Aim: find the biaxial strain in the (0001) plane at which RuMo (WC type) has a Fermi velocity of 5.22 ×10⁵ m/s, within 0.05 ×10⁵ m/s. The runs use LDA in VASP. Runs can only be done at -1.2, 0, +1.2 and +2.4 %. Nothing in between is available.

First run at +1.2 %: 4.90 ×10⁵ m/s. As the value is too low and a single run gives no direction, the next run is at -1.2 %. It comes out at 5.57 ×10⁵ m/s. A straight line through the last two runs reaches the target at about +0.1 %. The nearest setting available is 0 %, which gives 5.23 ×10⁵ m/s. Inside the tolerance, so no further runs are needed. Three runs in all.